Among 13 crystals that contain magnesium, one was sought with a formation energy of -2.552 eV/atom, within 0.100 eV/atom. The PBEsol calculations, run in the unnamed plane-wave code, took one candidate at a time.

For each candidate, the mean nearest-neighbour distance was known from previous calculations. These values are collected in the following table.

| candidate | structure | mean nearest-neighbour distance (Å) |
|---|---|---|
| Mg14VGa | Amm2 | 3.04 |
| MgH2SeO5 | C2/c | 1.48 |
| MgSb2O6 | C2/m | 1.94 |
| Mg2TiSnO6 | R3 | 1.97 |
| NaMg2AlTe4 | I-42m | 2.71 |
| MgCd3Se2S2 | Cmm2 | 2.51 |
| MgZnSn6O8 | P1 | 2.09 |
| Mg2CdHg2Te5 | C222 | 2.80 |
| MgVO3 | Cmcm | 1.82 |
| MgCdGeSnO6 | R3 | 1.97 |
| MgZn4S4O | Imm2 | 2.18 |
| MgNbMo2 | P2/m | 2.69 |
| Mg2TiGeSe6 | R3 | 2.54 |

For crystals that contain magnesium, earlier results suggested that a larger mean nearest-neighbour distance usually meant a higher formation energy, so the search followed that lead.

The search began with Mg14VGa, which gave 0.070 eV/atom. With the result too high, the next pick was MgVO3, whose mean nearest-neighbour distance was smaller at 1.82 Å. It gave -2.571 eV/atom. That was close enough to -2.552 eV/atom, so this crystal was the one the search had been looking for. It took two runs.